Which of 10 films with (11-20) faces has an electron affinity of 3.64 eV, within 0.05 eV? Calculations with HSE06@PBE in GPAW are run for one candidate at a time. The crystal structures were relaxed beforehand with PBE. For each candidate, earlier calculations provide the band gap. They are summarised below.

| candidate | crystal structure | film | band gap (eV) |
|---|---|---|---|
| CdPbTeS(11-20) | R3m | 6.4 Å | 2.485 |
| ZnSiN2(11-20) | P3m1 | 13.8 Å | 2.303 |
| CdS(11-20) | wurtzite | 4.2 Å | 3.232 |
| GaAl3N4(11-20) | P3m1 | 4.7 Å | 2.947 |
| BP(11-20) | wurtzite | 14.4 Å | 1.524 |
| Al3InP4(11-20) | P3m1 | 9.9 Å | 2.308 |
| Mg2SeS(11-20) | R3m | 4.1 Å | 4.156 |
| InAlN2(11-20) | R3m | 8.3 Å | 1.735 |
| Ga2S3(11-20) | R-3c | 6.2 Å | 2.140 |
| KBiS2(11-20) | R-3m | 4.2 Å | 3.086 |

Among films with (11-20) faces, a larger band gap mostly goes with a smaller value of the electron affinity, according to earlier results. The search uses this relation.

First, ZnSiN2(11-20) is examined. Its electron affinity is 3.70 eV. Too high a value calls for a larger band gap. The candidate Al3InP4(11-20), with 2.308 eV, is calculated next and gives 3.64 eV. This is the crystal that was looked for. No further candidate needs to be examined.